# A search of crystals of three elements for a given mean nearest-neighbour distance

Which of 16 crystals of three elements has a mean nearest-neighbour distance of 1.32 Å, within 0.06 Å? The mean nearest-neighbour distance is calculated for one candidate at a time with PET-MAD-S 1.6+D3(BJ) in UPET. Known values of the mean atomic mass for the candidates are as follows.

```
candidate	structure	mean atomic mass (u)
GaInTe2	R3m	110
Ca3Al2N4	C2/c	26
SiPbN2	R3m	66
H4C8N	P-1	9
ZnCd5S6	R3	68
GaIn3N4	R3m	59
MgCdTe2	P3m1	98
In5As3P2	Imm2	86
Ga4TeSe3	P2/m	80
AlB7P8	P-6m2	22
H6C13S4	P-1	13
InCuBr4	C2/m	83
KNaSe	P4/nmm	47
Ca3Sc2N4	C2/c	30
SiPbC2	R3m	65
Mg2BrCl3	P3m1	39
```

Among crystals of three elements, a higher mean atomic mass has mostly gone together with a larger mean nearest-neighbour distance in earlier results. The search uses this as a guide. Candidate 1 is SiPbC2, giving 1.97 Å. The value is too high, so the search turns to a lower mean atomic mass: Ca3Sc2N4, at 30 u, gives 2.23 Å. This runs against the rule of thumb: the result for Ca3Sc2N4 lies further from the target. The mean atomic mass is therefore not the only thing that matters, and the search proceeds. Because the last result exceeds the target, H6C13S4 is taken next for its lower mean atomic mass of 13 u. Its result is 1.29 Å. This crystal is the one that was looked for, so the search ends here.